## Finding the strain along [001] under uniaxial stress that gives TiAlGa (I4_1md) a wanted mean nearest-neighbour distance

The task in this entry is to find the strain along [001] under uniaxial stress at which the mean nearest-neighbour distance of TiAlGa (I4_1md) comes to 2.678 Å, with a tolerance of 0.001 Å. I use PET-OMAD-S in UPET. Calculations can be done at 0, +1, +2 and +3 % and at no other settings.

I start at 0 % and obtain 2.672 Å.
I next try +1 %, because the current value is too low and stretching a crystal usually moves its atoms apart. The run gives 2.678 Å.
This result lies close enough to 2.678 Å, and the search ends after two runs.